The question here is which biaxial strain in the (001) plane sets the band gap of ZnTe (zinc blende) to 1.091 eV, within 0.007 eV, and we answer it with PBE calculations in VASP 6.6.1. Calculations are possible at -1.2, 0, +1.2 and +2.4 % and at no intermediate or further settings.

A first calculation at 0 % gives 1.073 eV. The value is too low. With only one run we cannot tell the direction, so we try -1.2 % as well and obtain 1.090 eV. The result meets the target within the tolerance, and the search stops after two runs.